Search over pressure for a target band gap of SiC (wurtzite)

Which pressure gives SiC (wurtzite) a band gap of 1.997 eV, within 0.006 eV? Runs with PBEsol in GPAW settle it. Runs can be done only at 0, 5, 10, 15 and 20 GPa.

At 0 GPa, the first result is 2.121 eV. Since the first run, at an extreme setting, came out too high, the search can only move in one direction. 5 GPa is next and yields 2.082 eV.

From a straight line through the last two points, the target lies at about 15.9 GPa. At 15 GPa, the nearest available setting, the run gives 2.011 eV. The change helped but was not enough. At 20 GPa, further along, the result is 1.979 eV. Result: no suitable setting. The target 1.997 eV falls between the results of the adjacent settings 15 GPa and 20 GPa, both outside the tolerance. Best is 15 GPa, with 2.011 eV, and a linear estimate gives about 17.2 GPa.